Which of 15 sulfur vacancies reaches a defect formation energy of 4.4 eV, within 0.1 eV? Candidates are calculated one after another with PBE+D3(BJ) in VASP 6.6.1.

Earlier calculations provide the following maximum shifts of a host atom for the candidates.

```json
[
  {"candidate": "SnS2", "crystal structure": "P6_3mc", "defect": "S vacancy (site 1 of 2), cell of 23 atoms", "max. shift of a host atom (Å)": 0.672},
  {"candidate": "TaMo3Te3S5", "crystal structure": "Pm", "defect": "S vacancy (site 4 of 5), cell of 23 atoms", "max. shift of a host atom (Å)": 0.244},
  {"candidate": "NbWMo2S8", "crystal structure": "Pmm2", "defect": "S vacancy (next to 2 Mo and 1 Nb), cell of 23 atoms", "max. shift of a host atom (Å)": 0.055},
  {"candidate": "NbW3SeS7", "crystal structure": "P3m1", "defect": "S vacancy (site 5 of 7), cell of 35 atoms", "max. shift of a host atom (Å)": 0.026},
  {"candidate": "Ta3NbS8", "crystal structure": "Imm2", "defect": "S vacancy (site 4 of 4), cell of 23 atoms", "max. shift of a host atom (Å)": 0.397},
  {"candidate": "ZrHfS4", "crystal structure": "P-3m1", "defect": "S vacancy (next to 3 Hf), +1.5% biaxial strain in the (0001) plane, cell of 23 atoms", "max. shift of a host atom (Å)": 0.082},
  {"candidate": "ZrSn4S10", "crystal structure": "P-3m1", "defect": "S vacancy (site 3 of 5), cell of 44 atoms", "max. shift of a host atom (Å)": 0.662},
  {"candidate": "Sb2S3", "crystal structure": "R-3m", "defect": "S vacancy (3-fold site), −0.5% biaxial strain in the (0001) plane, cell of 34 atoms", "max. shift of a host atom (Å)": 0.146},
  {"candidate": "In2SeS", "crystal structure": "P-3m1", "defect": "S vacancy, −1.5% biaxial strain in the (0001) plane, cell of 31 atoms", "max. shift of a host atom (Å)": 0.253},
  {"candidate": "W3Se2S4", "crystal structure": "P3m1", "defect": "S vacancy (site 1 of 4), cell of 35 atoms", "max. shift of a host atom (Å)": 0.062},
  {"candidate": "Al4Se3S", "crystal structure": "P3m1", "defect": "S vacancy, cell of 31 atoms", "max. shift of a host atom (Å)": 0.170},
  {"candidate": "HfTiSe2S2", "crystal structure": "Pm", "defect": "S vacancy (next to 2 Hf and 1 Ti), cell of 23 atoms", "max. shift of a host atom (Å)": 0.364},
  {"candidate": "PtSeS", "crystal structure": "P2_1/m", "defect": "S vacancy, cell of 23 atoms", "max. shift of a host atom (Å)": 0.082},
  {"candidate": "Ta2Se3S", "crystal structure": "P3m1", "defect": "S vacancy, cell of 23 atoms", "max. shift of a host atom (Å)": 0.104},
  {"candidate": "Nb2SeS3", "crystal structure": "P3m1", "defect": "S vacancy (site 3 of 3), cell of 23 atoms", "max. shift of a host atom (Å)": 0.326}
]
```

Earlier results for sulfur vacancies show that those with a larger maximum shift of a host atom mostly have a lower defect formation energy. This guides the choice of the next candidate.

Candidate one, the S vacancy in ZrSn4S10, yields 1.7 eV.

To raise the value, the S vacancy in ZrHfS4 (maximum shift of a host atom 0.082 Å, so smaller) is tried: 4.4 eV.

This is close enough to 4.4 eV. The crystal sought has been found after two runs.